Mean nearest-neighbour distance of In3Sb2N (Immm) as a function of pressure

Calculations with PBE+D3(BJ) in VASP 6.6.1 are used to find the pressure at which In3Sb2N (Immm) has a mean nearest-neighbour distance of 2.5674 Å, within 0.0020 Å. Runs are restricted to 0, 1.5, 3 and 4.5 GPa.

The first run, at 0 GPa, gives 2.5785 Å. Because pressure usually brings the atoms closer together, and the value so far is too high, the search was moved to 3 GPa. A value of 2.5556 Å was found. The last two runs, joined by a straight line, point to about 1.5 GPa. The nearest setting that can be used is 1.5 GPa, where 2.5675 Å is found. The tolerance is met, and the search is concluded after three runs.